Candidates for a given minimum direct gap among crystals that contain selenium

Among 12 crystals that contain selenium, a crystal with a minimum direct gap of 0.6 eV, within 0.1 eV, is sought. Candidates are calculated one after the other with PBE in Elk 10.4.9. Prior to these calculations, all structures were relaxed with PBEsol. The following table gives the mean atomic mass, already known, for each candidate.

```
candidate       structure  mean atomic mass (u)
Zn2TeSe              P3m1                  84.3
Na2Se        antifluorite                  41.7
NaSbSe2              R-3m                  75.7
BaCu2Se2           I4/mmm                  84.5
Pb4Se3S            P4/mmm                 137.2
MgSe             wurtzite                  51.6
MgCdSe2              P3m1                  73.7
FeSe2                Pnnm                  71.3
TaCu3Se4            P-43m                  85.9
Zn3HgTe2Se2          Pmm2                 101.2
Zn2SeS              P-4m2                  60.4
Cd3Te2Se            I-4m2                 111.9
```

Earlier results for crystals that contain selenium show that those with a higher mean atomic mass mostly have a smaller minimum direct gap. This trend is used to guide the choice of candidates.

A first calculation was made for NaSbSe2, giving 0.9 eV. The last result lies above the target, which points to a crystal with a higher mean atomic mass. TaCu3Se4, at 85.9 u, produces 2.0 eV. With TaCu3Se4, the result moved in the wrong direction, contrary to the rule of thumb. The mean atomic mass alone is evidently not decisive, and the search was carried on. Since the result was too high, Pb4Se3S was chosen next for its higher mean atomic mass of 137.2 u. A value of 0.2 eV was obtained. The value is too low. The search moves to a lower mean atomic mass. For Cd3Te2Se, with 111.9 u, the result is 0.6 eV. This crystal is therefore taken to be the one sought, and the search is concluded after four runs.